### Finding the biaxial strain in the (001) plane that gives ZrHfN2 (P4/mmm) a chosen Fermi velocity

This section looks for the biaxial strain in the (001) plane that gives ZrHfN2 (P4/mmm) a Fermi velocity of 10.091 ×10⁵ m/s, allowing a tolerance of 0.020 ×10⁵ m/s. The calculations were carried out with PBEsol in VASP. Only a fixed set of settings was available for the calculations, namely 0, +0.8, +1.6 and +2.4 %, so the answer has to be one of these.

Starting at 0 % gives a value of 10.131 ×10⁵ m/s. The first run used the setting at one end of the available range, and the value it gave was too high. This meant that only the settings on one side of it were left to try, so the next run used +0.8 %, which gave 10.036 ×10⁵ m/s. None of the available settings met the tolerance. The target, 10.091 ×10⁵ m/s, lies between the results for 0 % and +0.8 %, two neighbouring settings, and 0 % comes closest with 10.131 ×10⁵ m/s. Drawing a straight line between the two results gives an estimate of about +0.34 % for the target.